Setting the density of BN (P-6m2) by biaxial strain in the (0001) plane

The goal is the biaxial strain in the (0001) plane at which BN (P-6m2) has a density of 2.284 g/cm³, to within 0.007 g/cm³. Each run uses rev-vdW-DF2 in VASP. The choice of setting is limited to 0, +1, +2 and +3 %.

The first setting tried is 0 %. It yields 2.331 g/cm³. Current value: too high. Because stretching a crystal usually lowers its density, we move to +2 %. Result: 2.239 g/cm³. A straight line through the last two runs reaches the target near +1.0 %. The nearest available setting is +1 %, which gives 2.284 g/cm³. Close enough to the target of 2.284 g/cm³. The search ends after three runs.